Finding the share of Si replaced by Ge that gives Si4PbC5 (R3m) the desired formation energy

At which share of Si replaced by Ge does the formation energy of Si4PbC5 (R3m) come to 0.48 eV/atom, within 0.02 eV/atom? The question was answered with PET-OMat-S calculations carried out in UPET. Runs are available at 0, 25, 50, 75 and 100 % and at no other settings, which means the setting in question can only be one of these.

The first run, at 100 %, gives 0.68 eV/atom. With the first run placed at an extreme setting and its result too high, the remaining choices all lay on one side of it. The search therefore continued with 75 %, and the result there was 0.58 eV/atom. From a straight line through the last two runs, the target should be reached at about 50 %. The next run is therefore made at 50 %, the nearest setting available, and gives 0.48 eV/atom. The result is within the tolerance of the target, which concludes the search.

The following table gathers these runs, ordered as they were performed.

\begin{tabular}{lr}
\hline
share replaced (\%) & formation energy (eV/atom) \\
\hline
100 & 0.68 \\
75 & 0.58 \\
50 & 0.48 \\
\hline
\end{tabular}